### Determination of the thickness of a film with (10-11) faces required for a target minimum direct gap in CaZn2Sb2 (P-3m1)

The thickness of a film with (10-11) faces at which the minimum direct gap of CaZn2Sb2 (P-3m1) reaches 0.961 eV, within 0.020 eV, was determined from PBE calculations performed with VASP. Only the settings 3.5, 6.9, 10.4 and 13.8 Å could be sampled in the calculations.

A value of 0.815 eV resulted from the initial run at 6.9 Å.

As the result fell short of the target and one run does not indicate the direction, a second calculation was performed at 3.5 Å, yielding 0.955 eV.

This result agrees with the target within the tolerance, so that no further runs were required.